Calculations with r2SCAN in VASP are used to search 11 crystals that contain bismuth. The target is a band gap of 1.40 eV, with a tolerance of 0.07 eV. One candidate is calculated at a time. Each structure had first been relaxed with a different method, PBEsol. Each candidate is listed with its mean atomic mass, which is known beforehand.

| candidate | mean atomic mass (u) |
|---|---|
| Bi4Te3S3 (Cm) | 131 |
| ScFeBi2O6 (R3) | 61 |
| AlCuBi2P2 (C2) | 95 |
| Ag2Bi (R-3m) | 142 |
| Bi2SeO2 (I4/mmm) | 106 |
| TiCdBi2 (R-3m) | 145 |
| Li2NbBiS6 (R-3) | 51 |
| Cr2AgBiO8 (I-4) | 46 |
| K2InBiI6 (Fm-3m) | 116 |
| AlBiO3 (R3m) | 57 |
| FeBiI (Pmn2_1) | 131 |

For crystals that contain bismuth, earlier results indicate that the mean atomic mass and the band gap tend to move in opposite directions. This informs which candidate to try. We begin with Bi4Te3S3. The result is 0.67 eV. The result lies below the target. We therefore turn to a crystal with a lower mean atomic mass: Bi2SeO2, at 106 u. Its value is 0.90 eV. A straight line through the two latest results suggests a mean atomic mass of about 52 u. Since Li2NbBiS6 lies nearest, at 51 u, it is calculated next. The value is 0.00 eV. Against expectation, Li2NbBiS6 moved away from the target. The mean atomic mass is a useful guide, but not a complete one. We proceed. Since the value lies below the target, the search moves to a lower mean atomic mass and takes Cr2AgBiO8 (46 u), which yields 1.40 eV. For Cr2AgBiO8, the result of 1.40 eV is acceptable. The search is complete.